Search over biaxial strain in the (0001) plane for the density of ScFeBi2O6 (R3)

At which biaxial strain in the (0001) plane does ScFeBi2O6 (R3) reach a density of 7.85 g/cm³, within 0.01 g/cm³? Runs with PBEsol in VASP answer this. Only -1, -0.5, 0, +0.5 and +1 % are open for calculation.

The starting run, at 0 %, yields 7.89 g/cm³. Current result: too high. Because stretching a crystal usually lowers its density, +1 % is the setting to try next. The run gives 7.80 g/cm³. Drawing a line through the last two results gives about +0.44 %. At +0.5 % the result is 7.85 g/cm³. The target is met within tolerance after three runs. No further runs.